A screen of crystals with the rock-salt structure that contain bismuth by formation energy

This page records a search among 8 crystals with the rock-salt structure that contain bismuth for a formation energy of -0.914 eV/atom (tolerance 0.010 eV/atom). Each candidate was calculated individually with PBE as implemented in VASP.

The table below gives, for each candidate, the volume per atom obtained in earlier calculations.

| candidate | volume per atom (Å³) |
|---|---|
| LaBi | 36.857 |
| BiSb | 32.712 |
| YBi | 31.703 |
| TbBi | 32.819 |
| DyBi | 32.809 |
| LuBi | 30.160 |
| ErBi | 32.615 |
| ScBi | 27.449 |

Earlier results for crystals with the rock-salt structure that contain bismuth show that those with a larger volume per atom mostly have a lower formation energy. This tendency guides the choice of the next candidate. The first candidate is ErBi, whose formation energy comes out as -0.755 eV/atom. To lower the result, a candidate with a larger volume per atom is needed. TbBi, at 32.819 Å³, gives -0.917 eV/atom. This crystal meets the target within the tolerance and is the one sought.